Which of 11 crystals of four elements has a volume per atom of 11.6 Å³, within 0.6 Å³? The volume per atom was calculated with PBEsol in GPAW, one candidate at a time. Below are the candidates with their mean atomic mass, a property known in advance.

| candidate | mean atomic mass (u) |
|---|---|
| Be3CdSe3S (R3m) | 51 |
| AlGaInSb3 (Imm2) | 96 |
| Sc2FeBiO6 (Cm) | 45 |
| Zr2WMoTe16 (I422) | 125 |
| Sr2MgB2O6 (C2/m) | 29 |
| BaAlS2F (P4/mmm) | 49 |
| KMnAuS2 (I-4m2) | 71 |
| NaHf2BiO6 (P4/mmm) | 68 |
| Cd4Te2SeS (P2/m) | 102 |
| Ti4AlGaC2 (P-3m1) | 39 |
| HgPb4SeS4 (Cm) | 124 |

Within crystals of four elements, the mean atomic mass and the volume per atom have mostly risen together in earlier results: a higher mean atomic mass, a larger volume per atom. That helps decide where to look.

Starting with Ti4AlGaC2, the calculated volume per atom is 13.5 Å³. Above the target, so the search turns to a lower mean atomic mass. For Sr2MgB2O6, with a mean atomic mass of 29 u, the result is 11.2 Å³. So this is the crystal we were after, and no further candidates need checking.